### Picking out one of the crystals of three elements by its density

The question is which of 16 crystals of three elements has a density of 9.1 g/cm³, within 0.2 g/cm³. The density is calculated for one candidate at a time with PBEsol in GPAW 26.7.0.

Each candidate comes with a known mean atomic mass, listed here.

```
candidate,mean atomic mass (u)
AgGaS2 (P3m1),60
ZrNb3N4 (I4/mmm),53
La4Ti3O12 (R-3),47
Ga3InB (Pm-3m),67
W3MoSi8 (C2/m),73
CuPdSn2 (P-3m1),102
TiNiO3 (R-3),31
Mn3AlC (Pm-3m),41
NiSi3P4 (I-42m),33
ScCrMo2 (P2/m),72
Co3SiSn3 (Cm),80
Al2CdTe4 (I-4),97
VNi2Si (Heusler),49
MnCr3Se4 (P2/m),66
NaBrF2 (R-3m),35
Ca3GeO (Pm-3m),42
```

Since earlier results for crystals of three elements show that a higher mean atomic mass mostly comes with a higher density, that relation is used to decide which candidate to try. The first candidate is ZrNb3N4, and its density comes out at 8.2 g/cm³. As the result lies below the target, the search continues with MnCr3Se4, where the mean atomic mass is higher at 66 u, and obtains 6.6 g/cm³. The result for MnCr3Se4 moved away from the target, against the rule of thumb, so the mean atomic mass is evidently not all that matters. The search continues regardless. Being too low, this calls for a candidate with a mean atomic mass that is higher. Al2CdTe4, at 97 u, gives 5.1 g/cm³. This is a step away from the target for Al2CdTe4, which the rule of thumb did not predict, so the mean atomic mass is not the whole story. The search continues with the remaining candidates. Being too low, this calls for a candidate with a mean atomic mass that is higher. CuPdSn2, at 102 u, gives 8.9 g/cm³. CuPdSn2 meets the target with 8.9 g/cm³, after four runs.